Which of 12 crystals that contain scandium has a Debye temperature of 338.8 K, within 20.0 K? The Debye temperature is calculated with PET-OMat-S in UPET 0.3.1, one candidate at a time.

Below are the candidates with their volume per atom, taken from earlier calculations.

| candidate | volume per atom (Å³) |
|---|---|
| ScMnS2 (P4/mmm) | 17.360 |
| ScCu (CsCl type) | 17.172 |
| ScAl3Ga4N8 (Pm) | 11.679 |
| ScAlAs2 (R3m) | 26.135 |
| Y2ScAlN4 (R-3m) | 12.335 |
| ScAl3In2N6 (P31m) | 13.021 |
| Sc7InN8 (R-3m) | 11.715 |
| Sc2FeBiO6 (Cm) | 17.975 |
| ScAl2In3N6 (P2/m) | 11.356 |
| ScAuGe (half-Heusler) | 20.742 |
| ScNbGe2 (Amm2) | 18.218 |
| NaLi6Sc (R-3m) | 22.146 |

The choice is guided by earlier results. For crystals that contain scandium, a larger volume per atom mostly means a lower Debye temperature. We start with Sc2FeBiO6, which gives 302.4 K. Since the result is too low, the next choice is ScCu, with a smaller volume per atom of 17.172 Å³. The calculation gives 341.4 K. This is within the tolerance. The search is complete.